The target is a mean nearest-neighbour distance of 2.7000 Å, with a tolerance of 0.0070 Å. We compute candidates from 10 crystals that contain nickel one after the other, using optPBE-vdW in VASP.

The mean atomic mass is already known for every candidate. The table lists it:

| candidate | mean atomic mass (u) |
|---|---|
| Al3CoNiRu (P3m1) | 49.9 |
| CaCoNiGe2 (I-4m2) | 60.6 |
| NiCu2 (I4/mmm) | 61.9 |
| Ni3Sn (P6_3/mmc) | 73.7 |
| Ti6AlNi (Pm-3) | 46.6 |
| Ni3IrSi8 (Pm-3m) | 49.4 |
| CaCoNiSn2 (I-4m2) | 79.0 |
| Al3NiCuRu (P3m1) | 50.7 |
| NiIr3Si8 (Pm-3m) | 71.7 |
| CaCoNiSi2 (I-4m2) | 42.8 |

The choice follows a trend seen in earlier results for crystals that contain nickel. Those with a higher mean atomic mass mostly also have a larger mean nearest-neighbour distance.

1. Candidate one is Ni3IrSi8, which yields 2.3842 Å.
2. This is too low, so we take a crystal with a higher mean atomic mass next: CaCoNiSn2, whose mean atomic mass is 79.0 u. It gives 2.7010 Å.

The value meets the target of 2.7000 Å within the tolerance, so this crystal is the one we want.